### A search among crystals of space group P6_3/mmc for a chosen maximum zone-centre phonon frequency without LO shift

Using MACE-MPA-0 in MACE, we calculate the maximum zone-centre phonon frequency without LO shift of 12 crystals of space group P6_3/mmc one by one until a value of 489.6 cm⁻¹, within 10.0 cm⁻¹, is found. The following table gives the volume per atom for each candidate. All values come from earlier calculations.

| candidate | volume per atom (Å³) |
|---|---|
| Hf2InN | 16.8 |
| Zr2RuC | 15.7 |
| InGe2N | 18.2 |
| LiNbO2 | 10.2 |
| AlC | 11.3 |
| InAgO2 | 15.6 |
| Ti4Al3C6 | 10.8 |
| Mg3Sn | 22.8 |
| SrLiSn | 29.0 |
| W2GeC | 13.0 |
| GdTlHg | 26.2 |
| MgAg2Pb | 23.3 |

Among crystals of space group P6_3/mmc, a larger volume per atom mostly goes with a lower maximum zone-centre phonon frequency without LO shift, as earlier results show. This tells us which candidates to try first.

Our first calculation is for InAgO2, and the result is 552.0 cm⁻¹. We are above the target, so a crystal with a larger volume per atom comes next. For Hf2InN, with 16.8 Å³, the value is 368.3 cm⁻¹. A straight line through the last two results puts the target at a volume per atom of about 16.0 Å³. Of the candidates left, Zr2RuC comes nearest, at 15.7 Å³, and it gives 484.4 cm⁻¹. This value lies within the tolerance of the target, so this crystal is the one we were looking for.